Matching a set formation energy among crystals that contain selenium

Which of 13 crystals that contain selenium has a formation energy of −0.4021 eV/atom, within 0.0500 eV/atom? The formation energy is calculated with LDA in CP2K, one candidate at a time.

Each candidate's mean atomic mass is known beforehand, as listed below.

| candidate | structure | mean atomic mass (u) |
|---|---|---|
| Pb3SeS2 | P2/m | 127 |
| Ga2Se3S2 | Cm | 63 |
| In8Te2Se3S3 | P3m1 | 94 |
| Al4TeSeS2 | P3m1 | 47 |
| Sb6Se5C5 | Cm | 74 |
| ZnCdSeS | R3m | 72 |
| GeBi2Te2Se2 | R-3m | 129 |
| Cd6Sn2TeSe7 | Pm | 100 |
| NaGaSeS | R3m | 51 |
| Mg5Se4S | R3m | 47 |
| Ge2SeS | Pmc2_1 | 64 |
| Bi2TeSe2 | R-3m | 141 |
| Ti2SeS3 | Cm | 45 |

Earlier results for crystals that contain selenium show that those with a higher mean atomic mass mostly have a higher formation energy. This guides the choice here.

1. First: Ti2SeS3, with a formation energy of −1.3066 eV/atom.
2. To bring the value up, In8Te2Se3S3 follows, whose mean atomic mass of 94 u is higher. Result: −0.4754 eV/atom.
3. A straight line through the last two results puts the target at a mean atomic mass of about 98 u. Of those left, Cd6Sn2TeSe7 comes nearest (100 u) and gives −0.4232 eV/atom.

This crystal is the one looked for, found after three runs.